# Screening films with (10-10) faces by surface energy

We search 10 films with (10-10) faces for one with a surface energy of 0.58 J/m², within 0.10 J/m², and calculate the surface energy with SevenNet-l3i5+D3(BJ) in SevenNet for one candidate at a time. Earlier calculations give the mean nearest-neighbour distance for each candidate, as the table lists.

```
candidate       crystal structure    film  mean nearest-neighbour distance (Å)
CdS(10-10)               wurtzite  10.7 Å                               2.4929
AlP(10-10)               wurtzite  10.0 Å                               2.3249
CsCdBr3(10-10)           P6_3/mmc  19.8 Å                               2.9920
Si5PbC6(10-10)               P31m   9.6 Å                               1.8623
GaP(10-10)               wurtzite   9.9 Å                               2.3241
InSb(10-10)              wurtzite   3.9 Å                               2.8506
ZnO(10-10)               wurtzite  11.4 Å                               1.9400
GaInS3(10-10)                 R32   5.5 Å                               2.3137
Na2MgPb(10-10)           P6_3/mmc   4.5 Å                               2.9814
Al5GaN6(10-10)               P31m   4.7 Å                               1.8384
```

Earlier results for films with (10-10) faces show that those with a larger mean nearest-neighbour distance mostly have a lower surface energy, and this guides the choice. Our first calculation, for Al5GaN6(10-10), yields a surface energy of 2.74 J/m². We are above the target and move to a larger mean nearest-neighbour distance: Na2MgPb(10-10), at 2.9814 Å, yields 0.54 J/m². The result identifies this crystal as the one sought, which completes the search.